### Tuning the mean nearest-neighbour distance of Al4GaP5 (Imm2) by pressure

The question here is which pressure gives Al4GaP5 (Imm2) a mean nearest-neighbour distance of 2.3924 Å, within 0.0008 Å, and we settled it with GFN1-xTB calculations in tblite 0.8.0. The available runs are restricted to 0, 0.5, 1 and 1.5 GPa, and intermediate settings were not computed.

The search began at 0 GPa, where the value is 2.4039 Å. Given that pressure usually brings the atoms closer together, a value that is too high points toward 1 GPa, and the run there gave 2.3925 Å. That is close enough to the target, 2.3924 Å, and the search stops here after two runs.